We want to find the biaxial strain in its plane that brings the work function of Pt3Te2 (single layer) to 3.75 eV, give or take 0.02 eV, using PBE in GPAW. Runs can be done at -2, -1, 0, +1 and +2 %, but not at any setting in between or beyond.

Our starting point is 0 %, which gives 3.94 eV. That is too high, and one run does not show which way to go, so a second run is made at +1 %. It gives 4.04 eV. From a straight line through the two latest results, the target should be reached at about -1.9 %. Running at -2 %, the nearest option, gives 3.74 eV. This result is close enough, so no further runs are needed.